At what strain along [11-20] under uniaxial stress does the uniaxial stress of MgZnO2 (P3m1) come to 3.57 GPa, within 0.40 GPa? Calculations with r2SCAN in VASP 6.6.1 answer this. The available settings are limited to -3, -1.5, +1.5 and +3 %.

Starting at −1.5 %, the result is −1.89 GPa. Our current value is too low, and more stretching needs more tensile stress. The search therefore moves to +1.5 %, which gives 1.95 GPa. From a straight line through the previous two runs, the estimate is about +2.8 %. The next run is at +3 %, as near to it as we can get, giving 3.73 GPa. That is within the tolerance, so the search ends here.

To close this part, the table below shows each of the runs in turn, in the order they were made.

\begin{tabular}{lr}
\hline
strain (\%) & uniaxial stress (GPa) \\
\hline
-1.5 & -1.89 \\
1.5 & 1.95 \\
3 & 3.73 \\
\hline
\end{tabular}